Using PET-OMat-S in UPET 0.3.1, I searched for the biaxial strain in the (110) plane that brings the volume per atom of ScAl8Co4 (I4/mmm) to 13.740 Å³, within 0.030 Å³. The available settings are -1.6, -0.8, 0, +0.8 and +1.6 %. No runs are possible between or beyond these values.

My first run was at 0 %. It gave 13.903 Å³.

The current value is too high. Stretching a crystal usually gives it more volume, so I chose -0.8 % as the next setting. It gave 13.751 Å³.

Since this lies within the tolerance, no further runs were needed. The search took two runs in total.